Biaxial strain in the (0001) plane required for a target volume per atom of Tl2GeI3Cl3 (R3m)

The biaxial strain in the (0001) plane is sought at which Tl2GeI3Cl3 (R3m) has a volume per atom of 31.861 Å³ within 0.100 Å³. Each run is a rev-vdW-DF2 calculation in VASP. Calculations are available only at -1.5, 0, +1.5 and +3 %.

At 0 %, the first result is 32.515 Å³. The current value is too high. It is known that stretching a crystal usually gives it more volume, so the search moves to -1.5 % and obtains 31.810 Å³.

The result is within the tolerance, so the search stops here, after two runs. Between the runs, interpolation gives 31.861 Å³ at about -1.39 %.